I want to find, among 12 crystals that contain aluminium, one with a minimum direct gap of 4.2 eV within 0.1 eV. Each candidate is calculated separately with PBE+D4 in VASP 6.6.1. Here is the volume per atom of each candidate as known from earlier calculations.

| candidate | volume per atom (Å³) |
|---|---|
| LaAl2BiO6 (R32) | 10.9 |
| AlIn2As3 (Imm2) | 26.4 |
| AlP (zinc blende) | 20.2 |
| AlIn2N3 (Cmc2_1) | 13.7 |
| GaAlAs2 (Pmc2_1) | 22.8 |
| AlBN2 (P-3m1) | 12.0 |
| AlAs (zinc blende) | 22.8 |
| AlGa2Sb3 (P3m1) | 28.8 |
| AlSb (wurtzite) | 29.1 |
| AlSb (zinc blende) | 29.1 |
| AlN (zinc blende) | 10.4 |
| GaAl3N4 (P-4m2) | 10.7 |

In earlier results for crystals that contain aluminium, the minimum direct gap is mostly smaller when the volume per atom is larger. This tells me which candidate to try. First I calculate AlGa2Sb3: 0.3 eV. The result is below the target. Next I try AlN, whose volume per atom is smaller (10.4 Å³), and obtain 4.2 eV. That matches the target of 4.2 eV within the tolerance, so I stop here.